## Selecting from crystals that contain selenium by effective electron mass

The question here is which of 13 crystals that contain selenium has an effective electron mass of 0.34 mₑ, within 0.04 mₑ. The effective electron mass is calculated one candidate at a time with PBE in VASP.

Previous calculations have established the band gap of each candidate. These values are collected here.

```
candidate       structure  band gap (eV)
Hf2SeSCl4          P4/mmm          0.930
Mg2ZnCdTe2Se2        Cmm2          1.250
MgZn4Se5              R3m          1.284
MgCd3Se2S2           Cmm2          1.182
La4ZnHgSe8            I-4          1.471
Cd3Se2S            Cmc2_1          0.623
BiSb3Te4Se2            Pm          0.447
Zn2Hg3Pb3Se8         Cmm2          0.353
Gd2SeO2             P-3m1          1.340
Mg5PbSe6             P3m1          1.593
Na3AsSe4          P-42_1c          0.540
ZnCd2TeSeS           Pmm2          0.445
GeSeS          I2_12_12_1          1.848
```

Since earlier results for crystals that contain selenium show that a larger band gap mostly goes with a larger effective electron mass, the band gap serves as a guide in this search. The search begins with ZnCd2TeSeS. Its calculated effective electron mass is 0.07 mₑ. This is too low, so a crystal with a larger band gap is next: Cd3Se2S, whose band gap is 0.623 eV. It gives 0.07 mₑ. The result lies below the target. We therefore move to a larger band gap and calculate MgCd3Se2S2 (1.182 eV), which yields 0.13 mₑ. That is below the target, so we choose La4ZnHgSe8, whose band gap of 1.471 eV is larger. It gives 0.38 mₑ. This crystal therefore meets the requirement, which completes the search.